For ScAl3N4 (P-43m), we ask which strain along [110] under uniaxial stress gives a uniaxial stress of 3.1 GPa, with a tolerance of 0.4 GPa, and answer it with PBE runs in Quantum ESPRESSO. Runs can be performed at -1.6, -0.8, +0.8 and +1.6 %, but not at any intermediate setting.

We start at +0.8 %, which gives 1.7 GPa. So far the value is too low. We know that more stretching needs more tensile stress, so the search continues with +1.6 % and obtains 3.3 GPa. This matches the target of 3.1 GPa within the tolerance, so the search ends.